Our search covers 13 crystals of space group P222_1. The target is a band gap of 1.060 eV with a tolerance of 0.080 eV. Each step is one calculation with PBEsol in VASP.

For every candidate, the formation energy is already known from earlier calculations. Here they are.

| candidate | formation energy (eV/atom) |
|---|---|
| GaC2N | 0.63 |
| PC2N | 0.81 |
| Al2AgAuS4 | -0.68 |
| MgZnCd2Te4 | -0.49 |
| BC2N | -0.26 |
| HfSi2GeO8 | -2.63 |
| In2AgAuS4 | -0.36 |
| AlInAu2S4 | -0.44 |
| AlC2N | 0.37 |
| BPC2 | 0.18 |
| ScInCu2S4 | -0.84 |
| MgZnCd2S4 | -0.86 |
| AlGaAg2S4 | -0.64 |

We can make use of earlier results for crystals of space group P222_1. In those, the formation energy and the band gap mostly move in opposite directions, so a higher formation energy points to a smaller band gap.

The search opens with AlInAu2S4, whose band gap turns out to be 0.634 eV.

The value is below the target. We therefore choose ScInCu2S4, which has a lower formation energy of -0.84 eV/atom, and obtain 0.898 eV.

From the last two points, a straight line gives a formation energy of about -1.09 eV/atom for the target. We pick MgZnCd2S4, whose formation energy of -0.86 eV/atom is nearest, and obtain 1.733 eV.

No crystal turned up this time. Taken together, the results and the search rule point to a formation energy between -0.86 eV/atom and -0.84 eV/atom. Yet every candidate still untried lies outside that interval. So the search closes here, and the best result remains that of ScInCu2S4, with 0.898 eV.